Calculations with r2SCAN, run in VASP, were used to find the share of Cu replaced by Ag that brings the density of Cu2GeS3 (Imm2) to 4.47 g/cm³, allowing a deviation of 0.02 g/cm³. Calculations for this entry are available only at 0, 25, 50, 75 and 100 %.

The first run, at 75 %, gives 4.76 g/cm³.

Since the result is too high and one run cannot indicate the direction, 100 % is tried next, with the result 4.80 g/cm³.

Since the step led away from the target, the next setting, 50 %, lies on the opposite side. It gives 4.67 g/cm³.

The direction is right but the distance too short. At 25 %, further along, the value comes out at 4.58 g/cm³.

That moved toward the target without reaching it. Going further, to 0 %, gives 4.48 g/cm³.

The value is close enough to the target of 4.47 g/cm³, which ends the search after five runs.